Finding a crystal with a given bulk modulus among crystals of space group P312

Which of 8 crystals of space group P312 has a bulk modulus of 225.0 GPa, within 5.0 GPa? The bulk modulus is calculated for one candidate at a time with PET-OMAD-S in UPET 0.3.1. Each candidate's formation energy is known from earlier calculations. The values are:

| candidate | formation energy (eV/atom) |
|---|---|
| SrBiAsS6 | −0.32 |
| ZrHfMo4N6 | −0.92 |
| NbAl7Rh3W | −0.40 |
| Al10WMo | −0.19 |
| Ta6CN2 | −0.96 |
| TaAl7Rh3W | −0.38 |
| TiAl7Rh3W | −0.43 |
| V6PN2 | −0.81 |

To decide which candidate to try, we use what is known about crystals of space group P312. Earlier results show that those with a higher formation energy mostly have a lower bulk modulus. The first candidate is ZrHfMo4N6. Its bulk modulus comes out as 307.4 GPa. Too high. Following the rule of thumb, we pick TiAl7Rh3W, with a higher formation energy of −0.43 eV/atom. The result is 143.8 GPa. To raise the result, we choose a lower formation energy. The candidate V6PN2 (−0.81 eV/atom) gives 222.4 GPa. The value is within the tolerance. This crystal is therefore the one sought, and the search ends after three runs.